Calculations with PBE in VASP 6.6.1 seek the strain along [100] under uniaxial stress at which the mean nearest-neighbour distance of Nb2WMo (Cmm2) equals 2.7453 Å, within 0.0006 Å. Runs can be made at -0.8, 0, +0.8 and +1.6 % only.

A first calculation at 0 % yields 2.7499 Å. The result so far was too high. Since stretching a crystal usually moves its atoms apart, the next run used -0.8 %. It gave 2.7456 Å. The value is within the tolerance of the target, so the search stopped.